Finding, among crystals that contain copper, a crystal that meets a required Debye temperature

This section follows a search among 11 crystals that contain copper for a Debye temperature of 491.8 K, within 10.0 K, in which the candidates are calculated one at a time with PBEsol in the unnamed code. The table below lists the mean atomic mass, already known, for each of the candidates.

\begin{tabular}{lrr}
\hline
candidate & structure & mean atomic mass (u) \\
\hline
TiCuAg & P3m1 & 73.1 \\
Ti2Al2Cu2PtRh & P-4m2 & 71.8 \\
Ba2CuAgO3 & Cm & 70.6 \\
NiCu2Sn & Amm2 & 76.1 \\
MgCu2GeTe4 & I-42m & 91.8 \\
Ni7Cu & Fm-3m & 59.3 \\
Be2GaCuS4 & I-42m & 34.9 \\
Nb3Co2Cu & P4/mmm & 76.7 \\
ZnCu2GeSe4 & I-4 & 72.6 \\
Al2CuPt & P3m1 & 78.1 \\
AlGaCu2O4 & P2/c & 36.0 \\
\hline
\end{tabular}

Earlier results for crystals that contain copper show that those with a higher mean atomic mass mostly have a lower Debye temperature. This guides the choice among the candidates.

Taking ZnCu2GeSe4 as the first candidate, we obtain a Debye temperature of 274.5 K. Since the result falls short of the target, we turn to a lower mean atomic mass and take AlGaCu2O4, with 36.0 u, which gives 540.8 K. This is too high, so a crystal with a higher mean atomic mass comes next: Ni7Cu, whose mean atomic mass is 59.3 u. It gives 491.1 K. The value lies within the tolerance, so this is the crystal the search was meant to find.